Worked example: the strain along [100] under uniaxial stress at which WMoSi4 (P2) reaches a given mean nearest-neighbour distance

We wish to know the strain along [100] under uniaxial stress at which the mean nearest-neighbour distance of WMoSi4 (P2) comes to 2.549 Å, give or take 0.001 Å. Calculations with PBEsol, carried out in GPAW, will settle the question. It should be borne in mind that the computations are limited to 0, +1.5, +3 and +4.5 %.

A first calculation at 0 % yields 2.556 Å. The opening run, at an extreme setting, gave too high a value. That leaves settings on a single side. Next is +3 %, with a result of 2.549 Å. We are within the tolerance, so the search is complete.